Exercise: a search through crystals of space group P3m1 that contain nitrogen for a chosen elastic constant C12

The task is to find, among 13 crystals of space group P3m1 that contain nitrogen, a crystal whose elastic constant C12 is 43.63 GPa within 5.00 GPa. We use PBE in VASP and calculate one candidate after the other. The table below lists the formation energy for each candidate, taken from earlier calculations.

```
candidate   formation energy (eV/atom)
YAl2InN4                         −0.87
ScAl3In2N6                       −0.84
AlCuNCl                          −0.75
Al2GaBN4                         −0.86
Al2GaN3                          −1.09
ScAl2GaN4                        −1.17
HgSiSbN                           0.37
Al3SbPN                          −0.27
ZnSiN2                           −0.45
GaBPN                            −0.40
ZrWN                             −0.63
AlBPN                            −0.76
AlGaB2N4                         −0.67
```

We pick candidates with one trend in mind. In earlier results for crystals of space group P3m1 that contain nitrogen, a higher formation energy mostly came with a lower elastic constant C12.

Starting with ZrWN, we get an elastic constant C12 of 103.19 GPa.

The value is too high, so we choose Al3SbPN, which has a higher formation energy of −0.27 eV/atom. The calculation gives 46.46 GPa.

That is close enough: Al3SbPN gives 46.46 GPa. The search is finished after two runs.